We want the strain along [001] under uniaxial stress at which ZrHfC2 (P4/mmm) has a minimum optical phonon frequency of 194.3 cm⁻¹, to within 0.7 cm⁻¹. The runs use PBEsol in VASP. The available settings are -3.6, -2.4, -1.2 and 0 %. There are no runs at any other setting.

At 0 %, the result is 185.6 cm⁻¹. Too low at an extreme setting means the search can only move one way. The next run uses -2.4 % and returns 194.3 cm⁻¹. This lies within the tolerance of the target, and the search is done.